**Looking for a target band gap among crystals of space group I4/mcm that contain tellurium**

This search goes through 12 crystals of space group I4/mcm that contain tellurium to find one with a band gap of 1.477 eV, within 0.060 eV. The band gap is calculated for one candidate at a time, using r2SCAN in VASP 6.6.1. Here is the volume per atom of each candidate, taken from earlier calculations.

| candidate | volume per atom (Å³) |
|---|---|
| GaTlTe2 | 31.758 |
| YTlTe2 | 36.115 |
| K4PbTe3 | 36.782 |
| RbInTe2 | 37.451 |
| Tl4PbTe3 | 33.401 |
| KInTe2 | 35.241 |
| In4PbTe3 | 31.383 |
| GaHgTe2 | 29.308 |
| GaCuTe2 | 24.813 |
| InTlTe2 | 34.112 |
| AlInTe2 | 31.318 |
| ZnPbTe2 | 28.631 |

For crystals of space group I4/mcm that contain tellurium, earlier results suggest that the volume per atom and the band gap tend to rise together: a larger volume per atom mostly means a larger band gap. That guides which candidate to try. We start with InTlTe2, which gives 0.919 eV. Too low, so the next candidate should have a larger volume per atom. We take RbInTe2 (37.451 Å³) and get 1.471 eV. The result falls inside the tolerance, so this crystal is the one we were after.